The question was at which pressure the lattice parameter a of La2ZnNiSb4 (P-4m2) reached 4.2658 Å, within 0.0040 Å. We answered it with PBEsol calculations in Quantum ESPRESSO 7.5. The available settings were 0, 2, 4 and 8 GPa. No others could be used.

The first run was at 0 GPa. It gave 4.3138 Å.

So far the result was too high. It is known that pressure usually shortens the lattice parameters. That pointed to 4 GPa as the next setting. The run gave 4.2643 Å. This was within the tolerance. The search stopped.